At which share of Mo replaced by Ta does the volume per atom of W3Mo3B2P2 (Amm2) reach 12.65 Å³, within 0.03 Å³? We answer this with a series of PBEsol calculations in GPAW 26.7.0. Only the settings 0, 33.3, 66.7 and 100 % were available for the calculations, and any answer must be drawn from them.

Starting at 66.7 %, the calculation returns 13.07 Å³. Since the value is too high and one point gives no direction, we try 100 % next, which yields 13.18 Å³. The direction was wrong, so the next run is placed on the other side, at 33.3 %, and gives 12.84 Å³. The last step went the right way but not far enough, so the next run is at 0 %, further on. It gives 12.63 Å³. This lies within the tolerance, so the search ends here.